The target is a transverse strain of −0.468 % for LaTaO4 (Cmc2_1), within 0.100 %. The setting to vary is the strain along [100] under uniaxial stress. Each run uses SevenNet-0+D3(BJ) in SevenNet. The search is limited to the settings -3, -1.5, +1.5 and +3 %.

At −1.5 %, the first run yields 0.538 %. The value so far is too high. We know that a crystal that is stretched in one direction usually shrinks across it. The next setting is therefore +3 %. It gives −0.961 %. The linear estimate from the last two runs is about +1.5 %. We run the nearest setting, +1.5 %. The result is −0.494 %. That lies within the tolerance. The search took three runs.